### Finding the biaxial strain in the (0001) plane that gives MoSe2 (P6_3/mmc) the wanted minimum direct gap

Which biaxial strain in the (0001) plane gives MoSe2 (P6_3/mmc) a minimum direct gap of 1.607 eV, within 0.010 eV? Calculations with PBE+D3(BJ) in VASP settle this. Only -1.5, -0.75, 0, +0.75 and +1.5 % are available as settings for the runs.

We begin with 0 %, which gives 1.458 eV. This is too low, and one run does not show which way to go, so we try -0.75 % next. It gives 1.533 eV. A straight line through the last two points meets the target at roughly -1.49 %. At -1.5 %, the nearest setting, we get 1.610 eV. That is close enough to the target of 1.607 eV, and the search ends.